### Searching among crystals of space group P3m1 for a given band gap

This search looked for a crystal among 9 crystals of space group P3m1 with a band gap of 0.77 eV, within 0.03 eV. The band gap was computed one candidate at a time, with WC+SOC in GPAW. For the geometry, structures that had previously been relaxed with PBEsol were used.

Before the search began, the mean atomic mass of each candidate was known. It is given below.

```
candidate	mean atomic mass (u)
MgZn2Cd3Te6	104.82
Ga3As2N	62.17
Ga3SbAs2	80.13
Ga3As2P	65.00
Al2AsP	39.96
Ga6As5N	67.25
GaInP2	61.62
Ga2AsP	61.34
Ga6SbAs5	76.23
```

Since earlier results for crystals of space group P3m1 mostly paired a higher mean atomic mass with a smaller band gap, this was used to decide which candidate to try.

First, Ga6SbAs5 was calculated, giving a band gap of 0.00 eV. Since the result was below the target, I moved to a lower mean atomic mass and took Al2AsP (39.96 u). This gave 1.51 eV. A straight line through the last two results put the target at a mean atomic mass of about 57.73 u. Of the remaining candidates, Ga2AsP came closest, with 61.34 u, and it gave 0.75 eV. This crystal was therefore the one sought, found after three runs.